# Search over biaxial strain in the (0001) plane for a given minimum direct gap of B2SbP (R3m)

The aim of this series of runs is to find the biaxial strain in the (0001) plane at which the minimum direct gap of B2SbP (R3m) reaches 1.96 eV, within 0.03 eV. Each run is an HSE06@PBE calculation in GPAW. Structural relaxation was done in a separate, earlier step with PBEsol, and the values here were computed on the resulting structures. Runs can be carried out at 0, +1, +2 and +3 % and at no other settings.

The search begins at 0 %, where the result is 2.30 eV. The search began at one end of the settings, where the result turned out too high. Only one direction was left open after that, and the following run, at +1 %, gave 2.14 eV. According to a linear estimate based on the last two runs, the target is reached at about +2.1 %. The nearest available setting is +2 %, where the result is 1.97 eV. With this the search was complete, since the result is within the tolerance.